## Screening films that contain cobalt by density of states near the Fermi level

Question: which of the 16 films that contain cobalt reaches a density of states near the Fermi level of 0.66 states/eV per atom, within 0.04 states/eV per atom? It is answered by calculating one candidate at a time with PBEsol in VASP 6.6.1.

For each candidate, earlier calculations provide the mean nearest-neighbour distance:

```
candidate        crystal structure                     film  mean nearest-neighbour distance (Å)
FeCo2Pt3(110)               P4/mmm                    5.6 Å                                2.597
Co3Cu2(001)                   C2/m                    7.9 Å                                2.383
CoNiSi4(100)                P4/nmm                    7.5 Å                                2.294
Al3CoNi2(010)               P2_1/m                    4.0 Å                                2.450
ZnCoRuGe(110)                F-43m                    4.1 Å                                2.481
CoSi(110)                CsCl type                    5.8 Å                                2.340
CoIrRu(0001)                     –  13 Å, Co at the surface                                2.571
HfCo(110)                        –   9 Å, Hf at the surface                                2.562
CoNiSi2(100)                Pmn2_1                    6.3 Å                                2.208
Co2Ni3As10(001)                  –   9 Å, Co at the surface                                2.263
Co6Ir(10-11)                   R-3                    4.2 Å                                2.358
Al2CoCu(100)                Pmn2_1                    8.3 Å                                2.413
CoAg2Sn2(11-20)              P-6m2                    4.4 Å                                2.642
Co2Pd(001)                    Immm                    7.9 Å                                2.457
FeCoMoB4(001)                    –  12 Å, Fe at the surface                                1.933
GaCo3(0001)               P6_3/mmc                    8.1 Å                                2.435
```

Guide for the choice: in earlier results for films that contain cobalt, the density of states near the Fermi level is mostly higher where the mean nearest-neighbour distance is larger. For CoIrRu(0001), the first candidate, the calculation gives 1.28 states/eV per atom. The result lies above the target, so CoSi(110), whose mean nearest-neighbour distance is smaller at 2.340 Å, is tried. It gives 0.63 states/eV per atom. That matches the target of 0.66 states/eV per atom, and the search stops after two runs.